**Identifying which of the films with (11-20) faces meets a set ionisation energy**

Calculations with PBE+D3 in SIESTA 5.4.2 were run on one candidate at a time to find which of 10 films with (11-20) faces had an ionisation energy of 6.19 eV, within 0.05 eV. Before these calculations, the structures had been relaxed with PBEsol.

For each candidate, band gap was available from earlier calculations and is shown here.

| candidate | crystal structure | film | band gap (eV) |
|---|---|---|---|
| In5BiSb4(11-20) | R3m | 7.0 Å | 0.158 |
| Al3AsP2(11-20) | P3m1 | 7.8 Å | 1.251 |
| AlGa4Sb5(11-20) | R3m | 4.3 Å | 1.141 |
| Zn2TeSe(11-20) | R3m | 6.2 Å | 1.963 |
| LaAlO3(11-20) | R-3c | 10.7 Å | 3.745 |
| GaAlAs2(11-20) | P3m1 | 10.0 Å | 1.372 |
| AlBN2(11-20) | R3m | 8.5 Å | 2.361 |
| InAlN2(11-20) | P3m1 | 9.9 Å | 1.141 |
| Mg2Cd2HgS5(11-20) | R3m | 8.2 Å | 2.074 |
| Cd5Te4S(11-20) | R3m | 4.5 Å | 2.310 |

Earlier results for films with (11-20) faces showed that those with a larger band gap mostly had a higher ionisation energy. This guided the choice of candidates.

For the first candidate, Cd5Te4S(11-20), the calculated ionisation energy was 5.36 eV. To bring the value up toward the target, LaAlO3(11-20) was taken next for its larger band gap of 3.745 eV. The result was 6.17 eV. Its result lay close enough to the target of 6.19 eV, so this was the crystal that was looked for.